Calculations at the TPSSh level in VASP are used here to find at which strain along [001] under uniaxial stress the band gap of AgC2N3 (Cmcm) equals 3.805 eV, within 0.009 eV. The crystal structures used here had been relaxed beforehand with r2SCAN. Runs are possible only at the following settings: -1, 0, +1 and +2 %.

Starting at +1 %, the calculation gives 3.750 eV. Since the value is too low and a single run gives no direction, 0 % is tried next, with a result of 3.811 eV. With this result inside the tolerance, no further runs are needed. An interpolation between the runs gives about +0.10 % for exactly 3.805 eV.